For FeCuTeSe (Pmm2), the aim is a strain normal to the plane of 1.16 %, within 0.20 %, by adjusting the biaxial strain in the (001) plane. Each run is calculated with rev-vdW-DF2 in VASP. Runs could be performed at -1.6, -0.8, +0.8 and +1.6 % and at no other settings.

At -1.6 %, the first run yields 1.48 %.

Since a crystal that is stretched in a plane usually gets thinner across it and the present value is too high, -0.8 % is the natural next setting. It yields 0.73 %.

Neither -1.6 % nor -0.8 %, adjacent among the available settings, gives a result within the tolerance, although the target of 1.16 % lies between them. The better of the two is -1.6 %, with 1.48 %. A straight line through both results meets the target at roughly -1.26 %.